For Mg2ZnSnO4 (I4mm), the pressure is sought at which the lattice parameter c equals 19.221 Å within a tolerance of 0.020 Å. The calculations are done with PET-OMat-S+D3(BJ) in UPET 0.3.1. Only the settings 0, 2, 4 and 6 GPa are available for the runs.

At 0 GPa, the first calculation yields 19.416 Å.
The result so far is too high, and since pressure usually shortens the lattice parameters, the setting 2 GPa is the appropriate next step. It gives 19.337 Å.
Drawing a straight line through the last two points puts the target near 4.9 GPa. The next run is therefore made at 4 GPa, the nearest available setting, and gives 19.252 Å.
The result moved toward the target without reaching it, so 6 GPa, further on, is tried next. The result is 19.168 Å.
No available setting meets the target of 19.221 Å. The neighbouring settings 4 GPa and 6 GPa bracket it, yet both results fall outside the tolerance. The nearest is 4 GPa, at 19.252 Å, and linear interpolation between the two places the target at about 4.7 GPa.